Search over pressure for a target change in volume per atom of SrHfSnPbO6 (Pmmm)

The target is a change in volume per atom of -5.0 % for SrHfSnPbO6 (Pmmm), with a tolerance of 0.2 %. The setting varied is pressure, and each point is calculated with MACE-MPA-0 in MACE. Only 3, 6, 9 and 12 GPa can be used as settings for the runs.

A first calculation at 6 GPa returns -3.5 %. The value is above the target. To see the direction of change, the next run is at 12 GPa, which gives -6.5 %. The last two runs, joined by a straight line, point to about 9.0 GPa. At 9 GPa, the nearest setting available, the result is -5.1 %. With the result this close to -5.0 %, within the tolerance, no further runs are needed. The search took three runs.

All runs described above are listed below in the order they were made.

```
pressure (GPa)  change in volume (%)
6                               -3.5
12                              -6.5
9                               -5.1
```